The question was at which biaxial strain in the (010) plane the in-plane stress of PtIrSiGe (Pm) reaches −2.56 GPa, within 0.50 GPa. We answered it with r2SCAN calculations in VASP. Runs were only possible at -1.5, -0.75, +0.75 and +1.5 %.

At +1.5 %, the first calculation gave 4.66 GPa.

Because more stretching needs more tensile stress and the last result was too high, the next setting followed directly: +0.75 %. Its run gave 2.41 GPa.

A linear estimate from the last two runs gave about −0.91 %. At −0.75 %, the nearest available setting, the result was −2.65 GPa.

The value was within the tolerance, so we stopped after three runs.